# Target density for Zr2Al (I4/mcm): search over biaxial strain in the (001) plane

For Zr2Al (I4/mcm), the biaxial strain in the (001) plane is varied until the density comes to 5.550 g/cm³ within 0.006 g/cm³. Runs use GPAW 26.7.0 with r2SCAN. Each run must use one of the following settings: -1, -0.5, 0, +0.5 and +1 %.

The search starts at +1 % with a result of 5.476 g/cm³. The value is too low, and stretching a crystal usually lowers its density. The next setting is therefore +0.5 %, with a result of 5.498 g/cm³. From a straight line through the last two results, the target lies near -0.68 %. At -0.5 %, the closest available setting, the result is 5.554 g/cm³. This is within the tolerance, so the search ends.